Finding the biaxial strain in the (001) plane that gives Sr2HfSnO6 (I4/m) a target minimum direct gap

The aim here is to find the biaxial strain in the (001) plane at which Sr2HfSnO6 (I4/m) has a minimum direct gap of 4.617 eV, within 0.020 eV, using PBEsol calculations in GPAW. Calculations can be carried out only at -3, -2, -1 and 0 %, so any answer is restricted to these settings.

We start at 0 %, which gives 4.196 eV.
With the first run at the limit of the range giving too low a value, the remaining settings all lie on one side of it. Of these, -2 % is taken next. The result is 4.487 eV.
A straight line through the last two runs reaches the target at about -2.9 %. The nearest available setting is -3 %, which gives 4.626 eV.
The result is close enough to 4.617 eV, and the search stops here after three runs.